The aim was to find which of 16 crystals that contain palladium has a density of 6.51 g/cm³ to within 0.20 g/cm³. Candidates were calculated one after another with VASP at the r2SCAN level.

Values of the mean atomic mass, available for all candidates beforehand, are collected below.

| candidate | mean atomic mass (u) |
|---|---|
| Sr2Au3PdGe4 (Ibam) | 116.3 |
| Pd7W (Fm-3m) | 116.1 |
| Pd4Si3Ge2 (Amm2) | 72.8 |
| Pd3W2MoSi3 (I4mm) | 96.3 |
| LaPd2P2 (I4/mmm) | 82.7 |
| InAuPdSn (F-43m) | 134.2 |
| Ni2Pd4Ge3 (Amm2) | 84.6 |
| Fe3Co2Pd (P-3m1) | 65.3 |
| Ni6Pd2Si7Ge (Pm) | 52.1 |
| HfPdSi (half-Heusler) | 104.3 |
| ZnNiPd2 (P4/mmm) | 84.2 |
| ZnPd6BBi (P-6) | 102.6 |
| CoNi2Pd3Si3 (I-4m2) | 64.4 |
| MgPdO2 (R-3m) | 40.7 |
| CoPd3 (C2/c) | 94.5 |
| Al2Ni5Pd (I4/mmm) | 56.7 |

Among crystals that contain palladium, a higher mean atomic mass has been found in earlier results to go mostly with a higher density, and the selection was guided accordingly.

1. Initially, ZnNiPd2 was calculated, and its density was found to be 10.44 g/cm³.
2. Since the value exceeded the target, MgPdO2, with a lower mean atomic mass of 40.7 u, was calculated next, yielding 6.49 g/cm³.

This crystal is therefore the one that was sought, and the search was ended.